# Transverse strain of TaS2 (CdI2 type) as a function of strain along [11-20] under uniaxial stress

We want the strain along [11-20] under uniaxial stress at which TaS2 (CdI2 type) has a transverse strain of -0.388 %, with a tolerance of 0.040 %. Each run is an r2SCAN+D3(BJ) calculation in VASP 6.6.1. Runs can be done at -2, -1, +1 and +2 %, and at no other setting.

The first setting tried is +1 %, which gives -0.196 %. The next run uses +2 % and gives -0.403 %. This choice follows from two facts: the value so far is too high, and a crystal that is stretched in one direction usually shrinks across it.

This result is within the tolerance, and the search ends after two runs. Exactly -0.388 % would lie at about +1.93 %, by interpolation between the runs.